The aim was to find the strain along [0001] under uniaxial stress at which the mean nearest-neighbour distance of YCuO2 (P6_3/mmc) reached 1.9170 Å, within 0.0010 Å. This was done with r2SCAN+D3(BJ)-ATM calculations in the unnamed code. Runs were possible at -1.6, -0.8, 0, +0.8 and +1.6 % and at no intermediate or further settings.

Starting at 0 %, the first result was 1.9230 Å.
Because stretching a crystal usually moves its atoms apart, and the value obtained so far was too high, the appropriate next setting was -1.6 %. It gave 1.9117 Å.
Drawing a straight line through the last two results placed the target near -0.85 %. The closest setting available was -0.8 %, and it gave 1.9172 Å.
Since this fell within the tolerance, the search stopped after three runs.

All runs described above are listed below in the order in which they were carried out.

| strain (%) | mean nearest-neighbour distance (Å) |
|---|---|
| 0 | 1.9230 |
| -1.6 | 1.9117 |
| -0.8 | 1.9172 |